We search for the biaxial strain in the (110) plane that brings the mean nearest-neighbour distance of HfIn3N4 (Pm-3m) to 2.3306 Å within 0.0001 Å, using PBEsol in the unnamed code. The setup permits calculations at -0.8, 0, +0.8 and +1.6 % and at no other settings.

The first run, at +1.6 %, gives 2.3312 Å. The current result is too high, and stretching a crystal usually moves its atoms apart. The search therefore tries +0.8 % next and obtains 2.3310 Å. The straight line through the two latest runs hits the target at about -0.80 %. We take -0.8 %, the nearest setting, and obtain 2.3120 Å. The runs at -0.8 % and +0.8 % enclose the target. A run at 0 %, between the two, yields 2.3307 Å. This is close enough to 2.3306 Å to meet the tolerance, so no further runs follow.